**The pressure at which ZrVSiGe (Pmm2) reaches a set change in volume per atom**

The target is a change in volume per atom of −3.6 % for ZrVSiGe (Pmm2), with a tolerance of 0.2 %. The setting varied is the pressure. Each run uses PET-MAD-S 1.6 in UPET 0.3.1. Calculations are available only at 2.5, 5, 7.5 and 10 GPa.

The first run is at 2.5 GPa. It gives −1.9 %. A value that is too high came from the first run. That run used a setting at the end of the range. The remaining candidates all lie on one side. 5 GPa comes next. The result is −3.6 %. This is within the tolerance. The search ends here.